We seek the share of Y replaced by In that brings the volume per atom of YCuO2 (R-3m) to 14.69 Å³, within 0.07 Å³, using PBEsol calculations in VASP 6.6.1. The admissible settings are 0, 33.3, 66.7 and 100 %, and no others.

Run 1 (0 %): 15.07 Å³. Since the first run already sat at an end of the range and came out too high, every remaining candidate lies on one side of it. Next: 33.3 %. Result: 14.67 Å³. That meets the target of 14.69 Å³ within the tolerance, so no further run is needed.